We look for the strain along [110] under uniaxial stress that brings the minimum direct gap of HfO2 (rutile) to 3.862 eV (tolerance 0.006 eV), calculating with PBEsol in Quantum ESPRESSO. The choice is limited to 0, +1, +2 and +3 %. Settings in between can't be run.

The search begins at 0 %, with a result of 3.979 eV. Too high on the first run, at the edge of the range. Only one direction is left to search. With +2 %, the result is 3.902 eV. The last two runs, joined by a straight line, point to about +3.0 %. So the next run is at +3 %, the nearest setting available, and it gives 3.866 eV. This meets the target, and we stop.